### Progress on screening sheets that contain aluminium by in-plane Young's modulus

Which of these 10 sheets that contain aluminium has an in-plane Young's modulus of 71 N/m, within 1 N/m? We calculate the in-plane Young's modulus one candidate at a time with MACE-MPA-0 in MACE. The table below collects the mean nearest-neighbour distance of each candidate, taken from earlier calculations.

```json
[
  {"candidate": "Al3GaTeSeS2", "mean nearest-neighbour distance (Å)": 2.434},
  {"candidate": "Al2Ga2TeSeS2", "mean nearest-neighbour distance (Å)": 2.437},
  {"candidate": "AlN", "mean nearest-neighbour distance (Å)": 1.804},
  {"candidate": "Al4TeSeS2", "mean nearest-neighbour distance (Å)": 2.395},
  {"candidate": "Al2SeS", "mean nearest-neighbour distance (Å)": 2.401},
  {"candidate": "AlGa3TeSeS2", "mean nearest-neighbour distance (Å)": 2.440},
  {"candidate": "Al6Te3SeS2", "mean nearest-neighbour distance (Å)": 2.514},
  {"candidate": "Al2TeSe", "mean nearest-neighbour distance (Å)": 2.562},
  {"candidate": "Al2TeS", "mean nearest-neighbour distance (Å)": 2.508},
  {"candidate": "Al6Te3Se2S", "mean nearest-neighbour distance (Å)": 2.519}
]
```

Previous calculations on sheets that contain aluminium show a pattern: where the mean nearest-neighbour distance is larger, the in-plane Young's modulus is mostly lower. This steers our choice. The first candidate is Al2Ga2TeSeS2, and it gives 49 N/m. Since we fell short, the next candidate is Al2SeS, whose mean nearest-neighbour distance is smaller at 2.401 Å. It comes out at 71 N/m. With that, we have found the crystal we wanted, and no further candidates need checking.